We want to find which of 8 films that contain aluminium has an ionisation energy of 6.082 eV, within 0.030 eV. We calculate the ionisation energy for one candidate at a time with r2SCAN+D3(BJ) in GPAW. We first relax all structures with r2SCAN and then carry out the calculations on them. The following table shows the band gap of the candidates, which earlier calculations provide.

```
candidate,crystal structure,film,band gap (eV)
AlGa2SbAs2(100),I-4m2,8.2 Å,1.05
AlGaInP3(010),Cm,7.9 Å,1.71
AlGa4As5(010),Cm,4.0 Å,2.01
AlIn2As3(100),I-4m2,10.5 Å,1.09
Al3As2P(11-20),P3m1,4.0 Å,2.46
AlGa2As2P(010),Imm2,7.9 Å,1.41
AlP(10-10),wurtzite,10.0 Å,2.19
AlGaPN(11-20),P3m1,8.7 Å,1.10
```

Earlier results show a trend for films that contain aluminium. When their band gap is larger, their ionisation energy is mostly higher as well, so I let this guide the choice. The first candidate is AlIn2As3(100), and its ionisation energy is 5.198 eV. The value falls short of the target. We therefore try Al3As2P(11-20), which has a larger band gap of 2.46 eV, and obtain 6.074 eV. This matches 6.082 eV within the tolerance, so the search ends here after two runs.